Goal: a mean nearest-neighbour distance of 2.323 Å (tolerance 0.002 Å) for NiSi2 (fluorite), by adjusting the shear strain between [001] and [110]. Method: PBEsol in VASP. Calculations can be carried out at 0, +1.8, +3.6 and +5.4 % and at no other setting.

Starting point: 0 %, result 2.334 Å. I started at the end of the available range and got a value that was too high. That leaves only the settings on one side, and I continued with +1.8 %, which gave 2.324 Å. The result lies within the tolerance of the target, so no further runs are needed.